The task is to find which of 13 films with (010) faces has an electron affinity of 4.533 eV, within 0.090 eV. For this, the electron affinity of one candidate after another is calculated with PBEsol, using GPAW.

Earlier calculations have provided the band gap of all candidates. They are collected in the following table.

| candidate | crystal structure | film | band gap (eV) |
|---|---|---|---|
| AlIn4As2P3(010) | Cm | 6.2 Å | 0.503 |
| Sc2GeTe2Se2(010) | Imm2 | 8.6 Å | 0.537 |
| ZrHfO4(010) | Pc | 15.7 Å | 3.713 |
| GeSnN2(010) | Ima2 | 3.8 Å | 0.875 |
| GaCuSeS(010) | Cc | 7.7 Å | 1.236 |
| BaSeO3(010) | P2_1/m | 8.5 Å | 3.507 |
| Cd3TeSeS(010) | Cm | 4.3 Å | 2.002 |
| Al2InAsP2(010) | Imm2 | 12.0 Å | 0.737 |
| CaF2(010) | Pnma | 5.3 Å | 6.926 |
| Bi4Te3S3(010) | Cm | 4.2 Å | 1.365 |
| ZnBe2CdTe3Se(010) | Cm | 6.2 Å | 1.527 |
| Al2InAs2P(010) | Cm | 8.1 Å | 1.174 |
| Al4SbAs2P(010) | Cm | 10.2 Å | 0.602 |

From earlier results it is known that, for films with (010) faces, the electron affinity is mostly smaller when the band gap is larger. This rule, which is limited to films with (010) faces, is followed here.

1. First, Al2InAs2P(010) is calculated, and a value of 4.178 eV is found.
2. A smaller band gap should bring the value up, so AlIn4As2P3(010) is chosen, with 0.503 eV. Its result is 4.733 eV.
3. The next candidate is chosen with a straight line through the last two results, which meets the target at a band gap of about 0.745 eV. This is closest to Al2InAsP2(010) (0.737 eV), which gives 4.502 eV.

Since the result is close enough to the target, 4.533 eV, this crystal is taken as the answer.